Here there are 14 crystals that contain bismuth, and the goal is the one whose Young's modulus comes to 142.2 GPa, within 5.0 GPa. Each candidate is calculated separately with LDA, using SIESTA. The earlier calculations give us the formation energy of every candidate, as the table shows:

```
candidate                  formation energy (eV/atom)
BiSbTe3 (R3m)                                 -0.1742
AlGaBiP (Pmm2)                                -0.1065
BiSbSe3 (R3m)                                 -0.3408
NaBiO3 (R3c)                                  -1.4286
BiSbTe3 (P2/m)                                -0.1738
Bi2Se3 (R-3m)                                 -0.4169
TiBiO3 (cubic perovskite)                     -2.4218
InCdBiTe (R3m)                                -0.0827
BaMg2Bi2 (P-3m1)                              -0.6991
In3BiO6 (R3)                                  -1.8576
CsNa2Bi (Heusler)                             -0.4724
Zn2BiBr (R3m)                                 -0.0318
Li12Bi3Sb (Pm-3m)                             -0.6371
In2BiAs (P-4m2)                               -0.0531
```

What guides the choice is a trend in earlier results for crystals that contain bismuth: where the formation energy is higher, the Young's modulus is mostly lower.

The first calculation is for AlGaBiP, and the result is 79.7 GPa. The value is too low. The next choice is therefore NaBiO3, which has a lower formation energy of -1.4286 eV/atom, and its result is 137.2 GPa. With that result, close to 142.2 GPa, this crystal is the one the search was looking for.